Which of 13 films that contain gallium has an electron affinity of 3.6 eV, within 0.1 eV? I calculate the electron affinity one candidate at a time with PBE in VASP 6.6.1. I used structures that had already been relaxed with r2SCAN.

The table below lists the band gap of every candidate, taken from earlier calculations.

\begin{tabular}{lrrr}
\hline
candidate & crystal structure & film & band gap (eV) \\
\hline
Li3Al2GaO6(010) & C2/m & 4.3 Å & 2.46 \\
AlGa3As2P2(010) & Cm & 9.8 Å & 0.91 \\
Sr2TaGaO6(100) & I4/m & 11.1 Å & 3.26 \\
AlGaAsP(010) & Cm & 17.7 Å & 1.04 \\
GaAlN2(100) & P-4m2 & 7.9 Å & 1.81 \\
AlGaIn3Sb5(11-20) & R3m & 6.8 Å & 0.23 \\
AlGa4As5(100) & Imm2 & 8.1 Å & 1.08 \\
Ga3In3Sb2As4(010) & Cm & 19.2 Å & 0.27 \\
GaCuS2(110) & I-42d & 11.3 Å & 1.39 \\
GaAs(10-10) & wurtzite & 13.7 Å & 0.84 \\
Sc4AlGaN6(010) & C2/m & 9.2 Å & 1.08 \\
Sc2GaN3(100) & Cmc2\_1 & 16.1 Å & 1.04 \\
Al2GaAs3(010) & Imm2 & 12.1 Å & 1.07 \\
\hline
\end{tabular}

I rely on a trend from earlier results for films that contain gallium: those whose band gap is larger mostly have an electron affinity that is smaller.

My first run is for Ga3In3Sb2As4(010). The electron affinity is 4.2 eV. Above the target, so the next candidate should have a larger band gap. GaAs(10-10), at 0.84 eV, gives 4.0 eV. Drawing a straight line through the last two points, I expect the target at a band gap of roughly 1.98 eV. I pick GaAlN2(100) (1.81 eV) and get 3.6 eV. This crystal fits the requirement. Search complete.